## Crystals of space group R-3m: screening by c-axis Drude plasma energy

This record asks which of 13 crystals of space group R-3m has a c-axis Drude plasma energy of 4.2 eV, to within 0.2 eV. The c-axis Drude plasma energy is calculated for one candidate at a time with PBE in VASP 6.6.1. For each candidate, the Fermi velocity is already known from earlier calculations and is given here.

```
candidate  mean Fermi velocity (×10⁵ m/s)
IrMo                                6.229
Ti2N                                2.907
Co2NiIr                             2.699
HfVGe2                              2.564
ZrVC2                               3.918
TiNbAl2                             2.876
Co2NiCu                             3.124
Zr2CN                               8.002
In                                 11.721
ZrTaC2                              7.187
Ga2Ag                              11.101
Ti2CN                               5.873
Cu3Rh                               4.116
```

The choice was guided by earlier results for crystals of space group R-3m: where the Fermi velocity is higher, the c-axis Drude plasma energy is mostly higher as well.

TiNbAl2 is calculated first and gives 3.9 eV.

The value is below the target, so Co2NiCu is chosen for its higher Fermi velocity of 3.124 ×10⁵ m/s. Its result is 5.6 eV.

Too high. Moving to a lower Fermi velocity, the search takes Ti2N, at 2.907 ×10⁵ m/s, which returns 4.7 eV.

The search ended without a match. On the results gathered and the rule that guided the search, the wanted crystal should have a Fermi velocity between 2.876 ×10⁵ m/s and 2.907 ×10⁵ m/s, but none of the untried candidates falls in that range. The closest result was that of TiNbAl2, at 3.9 eV.